This search looks for the biaxial strain in its plane that brings the electron affinity of InSiTe3 (single layer) to 4.329 eV, to within 0.020 eV, using HSE06 in VASP. Runs are available at -3, -1.5, 0, +1.5 and +3 % and at no other settings.

To begin with, a run at 0 % gives 4.225 eV. Too low, then. With just one result there is no telling which way to turn, so the search tries +3 % next and obtains 4.468 eV.

A straight line through the last two runs reaches the target at about +1.3 %. The nearest available setting is +1.5 %, which gives 4.332 eV. This is within the tolerance of the target value, so no further runs are needed.